**The pressure required for a chosen volume per atom in HfSi2O6 (C222)**

In this exercise, the pressure is varied until the volume per atom of HfSi2O6 (C222) equals 16.1 Å³ within 0.1 Å³. The values are calculated with SevenNet-0 using SevenNet. Calculations are available only at the following settings: 0, 4, 8 and 12 GPa.

We begin at 0 GPa, which yields 17.3 Å³. Because pressure lowers the volume per atom, a result that is too high tells us on which side of the current setting to look. The next run uses 4 GPa and yields 16.7 Å³. A straight line through the last two runs reaches the target at about 8.0 GPa. The nearest available setting is 8 GPa, which gives 16.1 Å³. The value 16.1 Å³, found at 8 GPa, satisfies the condition, and the search is complete after three runs.

The runs described above are collected in the following table, in the order in which they were carried out.

| pressure (GPa) | volume per atom (Å³) |
|---|---|
| 0 | 17.3 |
| 4 | 16.7 |
| 8 | 16.1 |